Which biaxial strain in the (0001) plane gives TiSiC2 (P3m1) the wanted minimum direct gap

At which biaxial strain in the (0001) plane does TiSiC2 (P3m1) have a minimum direct gap of 1.26 eV, within 0.01 eV? The calculations below, done with LDA in GPAW, answer this. These values rest on structures relaxed with PBEsol. Runs are possible only at -1.5, 0, +1.5 and +3 %.

At 0 %, the first run gives 1.29 eV. The value lies above the target. To learn which way to go, a second run was made at −1.5 %, giving 1.26 eV. This meets the target of 1.26 eV within the tolerance, and the search stops after two runs.